Which of the crystals of space group Cm has the desired formation energy?

Which of 14 crystals of space group Cm has a formation energy of -1.6301 eV/atom, within 0.0700 eV/atom? The formation energy is calculated with PBE in VASP, one candidate at a time.

For each candidate, the volume per atom is already known from previous calculations:

| candidate | volume per atom (Å³) |
|---|---|
| MgSnBi2O6 | 14.4 |
| Ti4SN4O | 17.2 |
| Li2TiCu2S4 | 18.9 |
| Ta5NbN3 | 13.5 |
| Sc5GaN6 | 13.3 |
| Al3B3Bi2SbAs3 | 22.1 |
| Cd4Te3Se | 34.6 |
| GaInP2 | 23.6 |
| CdSn5O6 | 18.4 |
| Al2Ga4SbAs2P3 | 23.1 |
| GaBSb2 | 20.5 |
| Si7Ge3C4 | 14.4 |
| Y2TaSbO8 | 13.5 |
| Ga2InSbAs2 | 27.7 |

Among crystals of space group Cm, previous calculations indicate that a larger volume per atom usually goes with a higher formation energy. This trend informs which candidate to examine next.

For Ti4SN4O, the first crystal examined, the result is -1.5487 eV/atom. With the value above the target, MgSnBi2O6 is chosen for its smaller volume per atom of 14.4 Å³. Its result is -1.5987 eV/atom. That matches the target of -1.6301 eV/atom, so this crystal is the one being looked for.